Calculations with LDA, carried out in GPAW, were used to determine the biaxial strain in the (0001) plane at which the mean nearest-neighbour distance of SrPtTeO6 (P312) equals 1.9872 Å within 0.0010 Å. Results exist for the settings -4.5, -3, -1.5 and 0 % only. Intermediate settings were not computed.

A first calculation at 0 % gives 1.9970 Å.

As stretching a crystal usually moves its atoms apart, and the value obtained so far was too high, the search continued with -1.5 %. The result was 1.9878 Å. With this result the target of 1.9872 Å is met within the tolerance, and the search ends.